To find the share of Y replaced by Ga at which the volume per atom of YCuO2 (P6_3/mmc) comes to 13.6 Å³ (within 0.2 Å³), I ran PBEsol calculations in Quantum ESPRESSO 7.5. Runs were only possible at 0, 25, 50, 75 and 100 %, so the answer is limited to those points.

A first run at 75 % yields 12.0 Å³. The result falls short, but one point can't tell which way to move. At 25 %, the second run gives 14.0 Å³. At 50 %, between 25 % and 75 %, where the target must lie, the result is 13.0 Å³. In the end no available setting works. The target, 13.6 Å³, lies between the results of the neighbouring settings 25 % and 50 %, and both fall outside the tolerance. 25 % is closest, at 14.0 Å³, and a straight-line estimate between the two puts the target near 35 %.